Our goal here: a shear modulus of 179.0 GPa for ScN (rock salt), within 0.6 GPa, by choosing the right pressure. All runs are done with PBEsol in Quantum ESPRESSO 7.5. Runs can only be done at the following settings: 0, 1.5, 3 and 6 GPa.

Our starting point is 0 GPa, with a result of 167.7 GPa. The first run, at the outermost setting, gave a value that is too low. With that, the search can only move in one direction. Next comes 3 GPa, with a result of 173.6 GPa.

A straight line through the last two runs reaches the target at about 5.7 GPa. The nearest setting available is 6 GPa, which gives 179.1 GPa. We stop at 6 GPa, where the value of 179.1 GPa meets the target. In total we made three runs.